## Adjustment of biaxial strain in the (0001) plane to reach a set density for Pd4Se3S5 (R3)

The question was at which biaxial strain in the (0001) plane the density of Pd4Se3S5 (R3) would be 6.174 g/cm³, with a tolerance of 0.009 g/cm³. It was answered by runs with r2SCAN in GPAW 26.7.0. The available settings were limited to -1.6, -0.8, 0, +0.8 and +1.6 %, and no runs were made at other values.

At -1.6 %, the starting point, the result was 6.240 g/cm³. It was known that stretching a crystal usually lowers its density. As the value was too high, 0 % was chosen next, and it gave 6.145 g/cm³. A straight line through the last two runs reached the target at about -0.49 %. The nearest available setting, -0.8 %, gave 6.192 g/cm³. No setting met the tolerance. The target of 6.174 g/cm³ fell between the results for the neighbouring settings -0.8 % and 0 %, yet both missed it. -0.8 % came closest, at 6.192 g/cm³. Linear interpolation between the two placed the target at about -0.49 %.